Which of the crystals that contain lanthanum has the wanted volume per atom?

We look for a volume per atom of 17.46 Å³, to within 0.60 Å³, among 15 crystals that contain lanthanum, calculating the candidates one by one with PBE in VASP 6.6.1.

The mean atomic mass needs no new calculation. The values for all candidates are these:

| candidate | structure | mean atomic mass (u) |
|---|---|---|
| La8Co2Rh3C12 | C2/m | 67.3 |
| LaGa3Fe10 | Fmm2 | 64.8 |
| La2Co6Ge3 | P-62m | 77.2 |
| LaY4Mg5 | P4/mmm | 61.6 |
| LaLuO3 | P-3m1 | 72.4 |
| La3C2I | P-3m1 | 94.6 |
| LaTa2AlSe8 | C2 | 96.6 |
| Ba2LaTi3O8 | P4/mmm | 48.9 |
| LaYBr3Cl3 | P3 | 71.7 |
| LaGdCu2O4 | C2/m | 60.9 |
| La4NiS6O | P6_3mc | 68.6 |
| LaCoAsO | P4/nmm | 72.2 |
| LaLuCrGa6 | F-43m | 87.1 |
| La3In | Cu3Au type | 132.9 |
| LiLaSn2O6 | I-42m | 47.9 |

For crystals that contain lanthanum, earlier results suggest that the volume per atom is mostly larger where the mean atomic mass is higher. We let this guide the search.

1. Starting with LaYBr3Cl3, we get 28.78 Å³.
2. That is too high, so next comes a crystal with a lower mean atomic mass: LiLaSn2O6, whose mean atomic mass is 47.9 u. It gives 13.07 Å³.
3. Going by a linear estimate through the last two results, the target lies at a mean atomic mass near 54.6 u. Among the remaining crystals, Ba2LaTi3O8 is closest with 48.9 u, and it gives 13.61 Å³.
4. The value is too low. LaY4Mg5 has a higher mean atomic mass, namely 61.6 u, so it comes next, giving 28.13 Å³.
5. The straight line through the last two results meets the target at a mean atomic mass of about 52.3 u, so LaGdCu2O4, with 60.9 u, comes next. It gives 17.36 Å³.

Its value matches the target of 17.46 Å³ within the tolerance, so this is the crystal the search was meant to find.